**Search over strain along [0001] under uniaxial stress for a target volume per atom of BaAlSiH (P3m1)**

At which strain along [0001] under uniaxial stress does the volume per atom of BaAlSiH (P3m1) reach 20.197 Å³, within 0.020 Å³? Calculations with PBEsol in VASP 6.6.1 answer this. Runs are possible only at -2.4, -1.6, -0.8 and 0 %.

The first run, at -1.6 %, gives 20.076 Å³. So far the value is too low. It is known that stretching a crystal usually gives it more volume. This points to -0.8 % as the next setting. The result is 20.184 Å³. This matches the target of 20.197 Å³ within the tolerance. The search stops here.